We searched among 8 crystals with the cubic perovskite structure for one with a band gap of 6.32 eV, within 0.10 eV, calculating the band gap of one candidate at a time with HSE06 in VASP 6.6.1. The structures used here had first been relaxed with a different method, LDA. Before any runs were made, the mean atomic mass of every candidate was available, and the table listed it.

```json
[
  {"candidate": "LaAlO3", "mean atomic mass (u)": 42.78},
  {"candidate": "PbTiO3", "mean atomic mass (u)": 60.61},
  {"candidate": "RbMgF3", "mean atomic mass (u)": 33.35},
  {"candidate": "RbZnF3", "mean atomic mass (u)": 41.57},
  {"candidate": "BaTiO3", "mean atomic mass (u)": 46.64},
  {"candidate": "RbNiF3", "mean atomic mass (u)": 40.23},
  {"candidate": "BaZrO3", "mean atomic mass (u)": 55.31},
  {"candidate": "SrTiO3", "mean atomic mass (u)": 36.70}
]
```

For crystals with the cubic perovskite structure, earlier results indicated that a higher mean atomic mass mostly went with a smaller band gap. We used this to choose among the candidates.

We began with LaAlO3 and obtained 4.95 eV.

The last value fell short of the target, so RbNiF3, with its lower mean atomic mass of 40.23 u, was calculated next, giving 6.30 eV.

The value was close enough to 6.32 eV, and the search stopped with this crystal.